Which of 12 crystals of two elements has a minimum direct gap of 4.1 eV, to within 0.2 eV? We calculate the minimum direct gap for one candidate at a time, using PBEsol in GPAW. We start from structures that had already been relaxed with r2SCAN. The table below gives the mean atomic mass of each candidate, which is known in advance.

| candidate | mean atomic mass (u) |
|---|---|
| SiC (wurtzite) | 20.05 |
| GaAs (zinc blende) | 72.32 |
| Si5Sn (Imm2) | 43.19 |
| Si2Sn (I-4m2) | 58.29 |
| CoSb3 (Im-3) | 106.05 |
| SiC (P6_3mc) | 20.05 |
| ZnO (wurtzite) | 40.69 |
| Be2C (antifluorite) | 10.01 |
| ZrO2 (P2_1/c) | 41.07 |
| ZrO2 (P3_121) | 41.07 |
| TiO2 (rutile) | 26.62 |
| AlN (rock salt) | 20.49 |

Earlier results for crystals of two elements show that mean atomic mass and minimum direct gap mostly move in opposite directions, so that a higher mean atomic mass tends to go with a smaller value of minimum direct gap. We use this to guide the choice among the candidates.

1. We start with Si2Sn, for which the calculation gives 0.3 eV.
2. That falls short, so we pick a candidate with a lower mean atomic mass, namely Be2C (10.01 u), which yields 4.2 eV.

This crystal is therefore the one we were looking for.